### Finding a crystal with a set band gap among crystals that contain cadmium

Goal: find among 8 crystals that contain cadmium a crystal whose band gap is 2.35 eV, within 0.03 eV. Each candidate was calculated separately with mBJ in VASP. We did not relax the structures again. They had been relaxed earlier with PBE. The mean atomic mass was already known for every candidate and is listed below.

| candidate | structure | mean atomic mass (u) |
|---|---|---|
| ZnCdO2 | Pmc2_1 | 52.45 |
| Cd5HgTe3S3 | Pm | 103.47 |
| Al2CdSe4 | spinel | 68.89 |
| Zn3Cd4Te7 | Imm2 | 109.93 |
| ZnCd3Te2Se2 | P3m1 | 101.97 |
| Cd2TeS | P-4m2 | 96.12 |
| CdHgTeSe | Pmm2 | 129.89 |
| ZnCdO2 | R3m | 52.45 |

Among crystals that contain cadmium, a higher mean atomic mass had mostly gone with a smaller band gap in earlier results, and we chose candidates accordingly.

A first calculation for Zn3Cd4Te7 gave 1.79 eV. This was too low, so a crystal with a lower mean atomic mass came next: Al2CdSe4, whose mean atomic mass is 68.89 u. It gave 2.36 eV. So this was the crystal in question, found after two runs.